The task is to find, among 14 crystals of space group P4/mmm, a crystal with a density of states near the Fermi level of 0.326 states/eV per atom, to within 0.020 states/eV per atom. Each candidate is calculated separately with optB88-vdW in SIESTA. The geometries used here come from earlier relaxations with r2SCAN.

Below, the candidates are listed with their known mean atomic mass.

```
candidate  mean atomic mass (u)
Sc2TiAlO6                 26.08
GaAuRe2                  159.78
Ta3WMo2                  153.10
LaGa5Co                   78.07
LuGa5Co                   83.22
ZrGa5Co                   71.25
BaAl2SnO6                 40.60
GaCuRe2                  126.42
BaSc2SnO6                 44.19
SrNb2PbO6                 57.66
LaGa5Ir                   97.11
GaAgRe2                  137.50
GaHgRe2                  160.68
TaAlCu2                   83.76
```

The search is guided by earlier results for crystals of space group P4/mmm: where the mean atomic mass is higher, the density of states near the Fermi level is mostly higher too.

We start with GaCuRe2 and obtain a density of states near the Fermi level of 0.702 states/eV per atom.

Since the value is above the target, the next choice is SrNb2PbO6, whose mean atomic mass is lower at 57.66 u. The result is 0.311 states/eV per atom.

This crystal is the one that was looked for, and the search ends.